The search described here concerns the thickness of a film with (110) faces at which the mean nearest-neighbour distance of MgO (zinc blende) attains 1.9045 Å, allowing a deviation of 0.0020 Å. It relies on calculations with r2SCAN, run in VASP 6.6.1. Only the settings 6.5, 11.4, 16.3 and 21.2 Å are accessible to calculation.

A first calculation is carried out at 16.3 Å and returns 1.9459 Å. The result lies above the target. Since one run alone does not show which way to go, a further calculation follows at 11.4 Å. It yields 1.9343 Å. The last run approached the target but did not reach it. Continuing in the same direction, a calculation at 6.5 Å returns 1.9051 Å. The target is thereby reached within the tolerance, and the search closes after three runs.